I looked for a crystal among 10 sheets that contain nickel whose work function is 4.98 eV to within 0.10 eV, computing one at a time with PBEsol in the unnamed plane-wave code.

The mean nearest-neighbour distance of every candidate is already known from previous calculations:

```
candidate,mean nearest-neighbour distance (Å)
CoNiO4,1.85
Ta2NiSe5,2.45
Ta2NiTe5,2.63
CrNiS2Br2,2.33
FeNiO4,1.86
Ga2Ni2S4BrCl3,2.31
NiPd5Br2,2.64
Ta2NiS5,2.33
VNi3Te8,2.55
GaNiS2Br2,2.35
```

Going by past results for sheets that contain nickel, those with a larger mean nearest-neighbour distance mostly show a smaller work function, and the candidate is chosen accordingly.

1. VNi3Te8 goes first and gives a work function of 4.54 eV.
2. Fell short. Next, Ta2NiSe5, whose mean nearest-neighbour distance is smaller at 2.45 Å, gives 4.95 eV.

That is the one, so no further candidates need to be checked.